Finding the biaxial strain in the (001) plane that gives Y2Sc3N5 (C2/m) a chosen volume per atom

At which biaxial strain in the (001) plane does Y2Sc3N5 (C2/m) have a volume per atom of 12.68 Å³, within 0.03 Å³? Calculations with PBE in VASP provide the answer. Runs exist for -1.5, -0.75, 0, +0.75 and +1.5 % and for no other settings, so the question has to be answered on this grid.

At 0 %, the starting point, the result is 12.84 Å³.

Our current result is too high. We know from physics that stretching a crystal usually gives it more volume. This points to -0.75 % as the next setting, and the calculation gives 12.69 Å³. The result therefore meets the target of 12.68 Å³ within the tolerance, and we end the search.